The question is at which biaxial strain in the (010) plane the mean nearest-neighbour distance of ScInCu2O4 (C2/m) reaches 1.9330 Å, to within 0.0020 Å. We answer it by calculation with r2SCAN in VASP 6.6.1. It is worth stating the constraint explicitly: the only settings available for runs are 0, +1, +2 and +3 %.

A first run at 0 % yields 1.9114 Å. The value so far is too low. Since stretching a crystal usually moves its atoms apart, the next setting should lie on the side this indicates, and so we take +2 %, which gives 1.9336 Å. With this the target of 1.9330 Å is reached within the tolerance, and the search ends after two runs.